**Finding the pressure that gives Zn2CdHgS4 (P3m1) a chosen density**

We look for the pressure that gives Zn2CdHgS4 (P3m1) a density of 5.57 g/cm³, within 0.03 g/cm³, using PBE calculations in GPAW. The available runs cover 0, 2, 4, 6 and 8 GPa and nothing in between.

We start at 8 GPa and obtain 5.71 g/cm³. It is known that pressure raises the density. With the current value too high, the search moves to 6 GPa and obtains 5.58 g/cm³. This lies close enough to the target to end the search.